This search looks for the biaxial strain in the (0001) plane at which ZnS (P6_3mc) has a minimum direct gap of 3.221 eV, within 0.010 eV. Each run uses HSE06@PBE in GPAW 26.7.0. The input structures had been relaxed with PBEsol. Runs are available only at 0, +0.5, +1 and +1.5 %.

The first setting is +0.5 %. It gives 3.360 eV. The value is above the target. The direction is not yet known. A second run at 0 % gives 3.420 eV. The last two runs, joined by a straight line, point to about +1.66 %. The next run is at +1.5 %, the nearest setting. It gives 3.225 eV. This is within the tolerance of the target, so the search stops.